Finding a target band gap among films with (100) faces that contain oxygen

Using PBE in CP2K, we calculate the band gap of candidates from a set of 14 films with (100) faces that contain oxygen, one at a time, until one lies within 0.1 eV of 2.5 eV. Here are the mean nearest-neighbour distances of the candidates, all from earlier calculations.

| candidate | crystal structure | film | mean nearest-neighbour distance (Å) |
|---|---|---|---|
| SiGeO4(100) | P-42_1m | 4.4 Å | 1.6829 |
| GeSnO4(100) | Cmmm | 9.7 Å | 1.9390 |
| ScTaO4(100) | Cmmm | 13.4 Å | 1.9185 |
| TiSiO4(100) | Pmn2_1 | 8.5 Å | 1.7396 |
| IrO2(100) | rutile | 4.5 Å | 1.9609 |
| HfSnO4(100) | Cmmm | 13.4 Å | 2.0358 |
| ZrSiO4(100) | I-4m2 | 7.4 Å | 1.8115 |
| NbGaO4(100) | Cmmm | 6.5 Å | 1.8636 |
| ScAl3O6(100) | – | 12 Å, Sc at the surface | 1.8050 |
| CaHfTeO2(100) | I4mm | 5.7 Å | 2.2810 |
| GeO2(100) | P4_12_12 | 7.4 Å | 1.7647 |
| Si2Ge2AsN3O2(100) | – | 10 Å, As at the surface | 1.7588 |
| TiO2(100) | P4_2/mnm | 11.5 Å | 1.8869 |
| RuO2(100) | rutile | 8.9 Å | 1.9368 |

Among films with (100) faces that contain oxygen, a larger mean nearest-neighbour distance mostly goes with a smaller band gap, according to earlier results. That helps us decide which candidate to try. Our first candidate, GeSnO4(100), gives a band gap of 0.3 eV. The value is below the target, so we go to a smaller mean nearest-neighbour distance. SiGeO4(100), with 1.6829 Å, gives 3.7 eV. A straight line through the last two results puts the target at a mean nearest-neighbour distance of about 1.7733 Å. Among the remaining candidates, GeO2(100) comes nearest (1.7647 Å), and it gives 2.5 eV. Its value is close enough to 2.5 eV, which makes it the crystal we wanted. The search took three runs.